# Strain along [1-100] under uniaxial stress and the volume per atom of TaSiC2 (R3m)

The task is to find the strain along [1-100] under uniaxial stress that brings the volume per atom of TaSiC2 (R3m) to 12.178 Å³. A deviation of up to 0.008 Å³ is accepted. We use r2SCAN in VASP 6.6.1. The calculations can be done at -2.4, -1.6, -0.8 and 0 % only.

The search begins at 0 %, with a result of 12.284 Å³.
A value that is too high calls for a change of setting. Since stretching a crystal usually gives it more volume, the change went toward -0.8 %. This gave 12.231 Å³.
A straight line through the last two runs reaches the target at about -1.60 %. The nearest available setting is -1.6 %. It gives 12.177 Å³.
The result lies within the tolerance. No further runs are needed.